Finding a target electron affinity among films that contain oxygen

8 films that contain oxygen. Looking for an electron affinity of 3.722 eV (within 0.080 eV). One calculation per candidate, PBE0 in the unnamed code. Note on geometry. Relaxed earlier with PBE, a different method.

The table lists the band gap for each candidate. These values come from earlier calculations.

| candidate | crystal structure | film | band gap (eV) |
|---|---|---|---|
| ScAl2InO6(010) | P2_1/c | 10.3 Å | 3.97 |
| FeSiO3(001) | C2/c | 5.0 Å | 2.61 |
| ZnCd3O4(010) | C2/m | 4.9 Å | 1.66 |
| MgCoO2(100) | Pmn2_1 | 6.6 Å | 3.74 |
| MgTiO3(11-20) | R-3 | 10.2 Å | 5.27 |
| ScPO4(100) | I-4 | 5.7 Å | 7.34 |
| V2Cd2O7(110) | C2/m | 16.6 Å | 4.80 |
| ZrTi3O8(100) | Cmmm | 9.9 Å | 3.73 |

We pick using a trend seen before in films that contain oxygen. Those with a larger band gap mostly have a smaller electron affinity. The trend is not assumed beyond films that contain oxygen.

First calculation, ScPO4(100): 2.017 eV.

Too low a result points to a smaller band gap, and V2Cd2O7(110), at 4.80 eV, is calculated next, yielding 3.771 eV.

This is the one. We stop here.